Finding the biaxial strain in the (110) plane that gives ZnTe (zinc blende) a target volume per atom

I searched for the biaxial strain in the (110) plane that gives ZnTe (zinc blende) a volume per atom of 29.74 Å³, accepting a deviation of 0.03 Å³. All runs used PET-OMat-S with UPET 0.3.1. Please keep in mind that only 0, +0.5, +1 and +1.5 % can be computed. Intermediate settings are not accessible.

At 0 %, the calculation gives 29.53 Å³. At this point the result is too low. It is known that stretching a crystal usually gives it more volume, so the search moves to +0.5 %. This gives 29.73 Å³. This agrees with 29.74 Å³ within the tolerance, so no further runs are needed.